We search 9 crystals of space group I-4m2 for a Debye temperature of 320.27 K, with a tolerance of 8.00 K, calculating one candidate at a time with MACE-MPA-0 in MACE. The mean atomic mass needs no calculation, as it is known for all candidates. It is shown in the table below.

```
candidate    mean atomic mass (u)
YTaSiGeO8                   41.55
FeCoPt2                    126.23
In5SbAs4                    99.55
Zn3Se2S                     64.36
Al3Ga4BiAs6                 72.74
ZrGeO4                      37.98
Li2NiAuO4                   41.69
NiPtSi                      93.95
Ta2Mo2CN                    96.64
```

Previous work on crystals of space group I-4m2 shows that a higher mean atomic mass mostly comes with a lower Debye temperature, which gives us a sensible order in which to try the candidates.

Our first candidate, Al3Ga4BiAs6, gives 269.44 K.

The value lies below the target, and the next choice is therefore Zn3Se2S, with a lower mean atomic mass of 64.36 u. Its result is 286.09 K.

The last two results, joined by a straight line, point to a mean atomic mass near 47.16 u. We therefore try Li2NiAuO4 (41.69 u), the nearest remaining candidate, and obtain 456.46 K.

Over three runs, no crystal matched. Taking the results and the search rule together, the mean atomic mass of the crystal sought ought to lie between 41.69 u and 64.36 u. No candidate left untried has a value in that range, so the search ends here. The best result was 286.09 K, for Zn3Se2S.